## Selecting one of the crystals with the zinc-blende structure by its mean nearest-neighbour distance

Among 9 crystals with the zinc-blende structure, one is sought whose mean nearest-neighbour distance lies within 0.03 Å of 2.65 Å. Each candidate is calculated in turn with vdW-DF-C09 in SIESTA.

Already available for all candidates is the mean atomic mass, tabulated below.

```
candidate,mean atomic mass (u)
GaN,41.9
GaSe,74.3
HgSe,139.8
CdTe,120.0
AlN,20.5
SnC,65.4
InP,72.9
GaAs,72.3
InN,64.4
```

Among crystals with the zinc-blende structure, earlier calculations indicate that a higher mean atomic mass usually goes with a larger mean nearest-neighbour distance, and the search is guided accordingly. The calculation of SnC, as first candidate, yields 2.20 Å. Below target. Next: CdTe, higher mean atomic mass (120.0 u). Result: 2.82 Å. Too high. Moving to a lower mean atomic mass, the search takes GaSe, whose mean atomic mass is 74.3 u, and obtains 2.67 Å. The result matches the target of 2.65 Å, so this crystal is the one looked for, found after three runs.